Using VASP 6.6.1 with PBE, we locate the strain along [001] under uniaxial stress at which TiWO4 (Cmmm) reaches a uniaxial stress of −5.3 GPa to within 0.8 GPa. The available settings are limited to -2.4, -1.2, +1.2 and +2.4 %.

The first run, at +2.4 %, gives 6.2 GPa. The current value is too high. Since more stretching needs more tensile stress, the next run uses −1.2 % and gives −3.5 GPa. The last two runs define a straight line that meets the target at about −1.9 %. We therefore calculate at −2.4 %, the nearest option, which gives −7.3 GPa. The target of −5.3 GPa falls between the results of the adjacent settings −2.4 % and −1.2 %. Both miss the tolerance, so the search finds no suitable setting. The best of the two is −1.2 %, which gives −3.5 GPa, and a straight line between the results meets the target at about −1.8 %.